Among 10 crystals of space group Cm that contain sulfur, I looked for one with a mean nearest-neighbour distance of 2.4174 Å, within 0.0070 Å, calculating one at a time with r2SCAN+D3(BJ) in the unnamed plane-wave code.

The table gives the mean atomic mass, known beforehand, for each candidate.

| candidate | mean atomic mass (u) |
|---|---|
| TiTeS | 69 |
| Ta2WMoS8 | 75 |
| Hf3SeS5 | 86 |
| ZrHf2Se2S4 | 82 |
| ZrHfTeS3 | 82 |
| NbW2S6 | 73 |
| AlGa2In3Se3S3 | 70 |
| ZrHf3TeSe3S4 | 93 |
| In4TeSeS2 | 91 |
| Sb6Te4Se4S | 106 |

Among crystals of space group Cm that contain sulfur, a higher mean atomic mass has mostly gone with a larger mean nearest-neighbour distance in earlier results. That steered which candidate I picked next.

In4TeSeS2 came first and gave 2.5821 Å.

To bring the value down, I chose Ta2WMoS8, with a lower mean atomic mass of 75 u, and it gave 2.4203 Å.

This one fits, and the search ended after two runs.